**Which of the crystals that contain yttrium has the wanted minimum direct gap**

Among 9 crystals that contain yttrium, a crystal with a minimum direct gap of 1.0 eV, within 0.2 eV, is sought. Each minimum direct gap comes from a PBEsol calculation in VASP, done one candidate after another.

For the candidates, earlier calculations provide the formation energy listed here.

\begin{tabular}{lr}
\hline
candidate & formation energy (eV/atom) \\
\hline
LaYAl2O6 (R32) & -3.43 \\
Y3Sc2AlN6 (Cm) & -1.74 \\
Y3ClO4 (P4/mmm) & -3.35 \\
Y2Sc3GaN6 (P3m1) & -1.64 \\
LaYIn2O6 (P3m1) & -2.51 \\
YSc2InN4 (I4/mmm) & -1.40 \\
LuYSi2O7 (C2/m) & -3.32 \\
Y3TaO7 (Cmcm) & -3.53 \\
YSc2InN4 (P4mm) & -1.43 \\
\hline
\end{tabular}

For crystals that contain yttrium, earlier results indicate that the minimum direct gap is mostly smaller where the formation energy is higher, which informs the choice of candidate.

The first candidate is Y3TaO7, with a minimum direct gap of 3.5 eV. LaYIn2O6 follows, as its formation energy of -2.51 eV/atom is higher and the last result was too high. The result is 1.6 eV. Too high. Next comes Y2Sc3GaN6, whose formation energy is higher at -1.64 eV/atom, and it gives 1.0 eV. The search is complete, since this crystal's result is within the tolerance.